Which of 11 crystals that contain oxygen had a shear modulus of 37 GPa, within 4 GPa? To find out, we calculated the shear modulus of one candidate at a time, using SevenNet-l3i5+D3(BJ) in SevenNet.

For each candidate, the formation energy was available from earlier calculations, and we gathered these values into the table below.

```
candidate       structure  formation energy (eV/atom)
ScInO3                 Cm                      −2.549
CeZrS2O2              R3m                      −2.522
HfO2               Pca2_1                      −3.607
Ba2ZrSnO6          P4/mmm                      −2.831
AgCNO              P2_1/m                      −0.264
SiGe2SnO8             P-1                      −1.918
AlNO4                 I-4                      −1.069
Sr3TaGa3Si2O14       P321                      −2.744
Ge3SnBi4O14          R-3m                      −1.548
SrO             rock salt                      −2.867
LaLuAl2O6          P4/mmm                      −3.338
```

Among crystals that contain oxygen, a higher formation energy had mostly gone together with a lower shear modulus in earlier results. This pattern helped us decide which candidate to try. As the first candidate we took CeZrS2O2. The result was 17 GPa. Too low. We moved to a crystal with a lower formation energy and chose SrO, at −2.867 eV/atom. Its result was 57 GPa. We drew a straight line through the last two results. It reached the target at a formation energy of about −2.694 eV/atom, so we took Sr3TaGa3Si2O14, the closest remaining candidate at −2.744 eV/atom. It gave 45 GPa. We were above the target. Following the rule of thumb, we tried ScInO3, whose formation energy of −2.549 eV/atom is higher. The result was 39 GPa. Its result fell within the tolerance of the target, and we ended the search after four runs.